The target is a Debye temperature of 353 K, within 5 K. The candidates are 9 crystals of space group Cmm2. One candidate at a time is calculated with EAM in LAMMPS 22 Jul 2025. Earlier calculations provide the volume per atom for all candidates. The table gives them.

| candidate | volume per atom (Å³) |
|---|---|
| Co7Cu | 11.204 |
| TaAgW2 | 17.020 |
| Ni3Pd5 | 13.613 |
| Ta5W3 | 17.085 |
| FeCo7 | 11.154 |
| TaW2Mo | 16.255 |
| W3Mo5 | 15.755 |
| Ta2W3Mo | 16.455 |
| TiTaW2 | 16.760 |

Earlier results for crystals of space group Cmm2 show a trend. Those with a larger volume per atom mostly have a lower Debye temperature. This guides the choice of candidate. The first candidate is TaAgW2. Its Debye temperature comes out as 284 K. This is below the target. The next candidate should have a smaller volume per atom. The choice is W3Mo5 (15.755 Å³), which gives 420 K. The last two results, joined by a straight line, suggest a volume per atom of about 16.378 Å³. Among those left, Ta2W3Mo (16.455 Å³) is closest, and it gives 337 K. If the last two results are joined by a straight line, the target corresponds to a volume per atom of roughly 16.320 Å³. Among those not yet calculated, TaW2Mo (16.255 Å³) is nearest, and the result is 355 K. This crystal meets the target of 353 K. The search ends here.